# Tuning the band gap of InAlN2 (I-42d) through the biaxial strain in the (001) plane

At which biaxial strain in the (001) plane does the band gap of InAlN2 (I-42d) reach 1.265 eV, within 0.010 eV? Calculations with WC in GPAW should answer this. The crystal structures were relaxed beforehand with PBEsol. Calculations can be done at 0, +1.2, +2.4 and +3.6 % and at no other setting.

We start at 0 % and get 1.457 eV. Too high on the first run, at the edge of the range. Only one direction is left to search. With +2.4 %, the result is 1.259 eV. This meets the target, and we stop.